Among 13 crystals that contain lithium, we seek one whose band gap is 4.804 eV, within 0.200 eV. Calculations with SCAN in VASP check the candidates one at a time. The structures themselves were not relaxed here. That was done before, with PBEsol. We already know the mean atomic mass of all candidates. Here it is.

```
candidate,mean atomic mass (u)
Li2TaNbO6 (C2),38.4
Li3AsO4 (Pmn2_1),20.0
Li4ScNbN4 (P2/m),22.2
NaLiGe2 (Imm2),43.8
Li2CoGeO4 (P2/m),26.2
Li2CoSnS4 (I-42m),40.0
Li2TaO2 (P-3m1),45.4
Li4HgGeO4 (C2/m),36.5
LiTaO3 (P4/mbm),47.2
LiZr2Hf (Pmm2),92.0
Li2Cd2AsN (R3m),54.6
Li2Cd2PN (R3m),47.3
Li3Bi (P6_3/mmc),57.4
```

Earlier results for crystals that contain lithium show a pattern. Those with a higher mean atomic mass mostly have a smaller band gap. This guides the choice of the next candidate.

The first candidate is Li2TaNbO6. Its band gap comes out at 4.162 eV.

That falls short. Next is Li4HgGeO4, whose mean atomic mass is lower at 36.5 u. The calculation yields 0.000 eV.

The result for Li4HgGeO4 moved away from the target, against the rule of thumb. So the mean atomic mass is not all that counts. The search goes on. To bring the value up, we need a lower mean atomic mass. Li3AsO4 has 20.0 u and gives 4.730 eV.

The result is within the tolerance of the target value. This crystal is the answer.